### Selecting from crystals of space group P-3m1 by formation energy

The question is which of 12 crystals of space group P-3m1 has a formation energy of −0.7779 eV/atom within 0.0500 eV/atom. To answer it, we calculate the formation energy with PBE+D3(BJ) in VASP 6.6.1, taking the candidates one by one. From earlier calculations we already know the mean nearest-neighbour distance of each candidate, as listed in the following table.

```
candidate	mean nearest-neighbour distance (Å)
SiSn4Se10	2.682
LiV3Se6	2.489
TaBrN	2.333
GaTlSeS	2.539
Ga2TeSe	2.512
TiWSe4	2.543
Zn2Ga2Te5	2.799
Cd3SeS2	2.741
VMoS4	2.369
LiTi3S6	2.422
Ga2CdSnO6	1.976
MgAl2SnO6	1.890
```

For crystals of space group P-3m1, earlier results suggest that the mean nearest-neighbour distance and the formation energy tend to rise together: a larger mean nearest-neighbour distance mostly comes with a higher formation energy. This helps us choose among the candidates. The first candidate is VMoS4, and the calculation gives a formation energy of −0.9987 eV/atom. To raise the result, a candidate with a larger mean nearest-neighbour distance is selected: LiTi3S6 (2.422 Å), giving −1.4959 eV/atom. The rule of thumb fails for LiTi3S6, whose result lies further from the target, and this reminds us that the mean nearest-neighbour distance is not the only influence. We carry on with the search. Since the value is too low, the search turns to a larger mean nearest-neighbour distance, choosing Cd3SeS2 (2.741 Å). It gives −0.5717 eV/atom. A straight line through the last two results puts the target at a mean nearest-neighbour distance of about 2.670 Å. Of the crystals left, SiSn4Se10 comes nearest, with 2.682 Å, and it gives −0.3325 eV/atom. Contrary to the rule of thumb, SiSn4Se10 took us further from the target, which shows that the mean nearest-neighbour distance does not decide everything. The search goes on. As the last result is too high, we pick Ga2TeSe, whose mean nearest-neighbour distance of 2.512 Å is smaller, and find −0.4049 eV/atom. Since the result is too high, LiV3Se6 comes next. Its mean nearest-neighbour distance of 2.489 Å is smaller. The calculation gives −0.7708 eV/atom. This crystal thus meets the target of −0.7779 eV/atom within the tolerance, and the search is complete after six runs.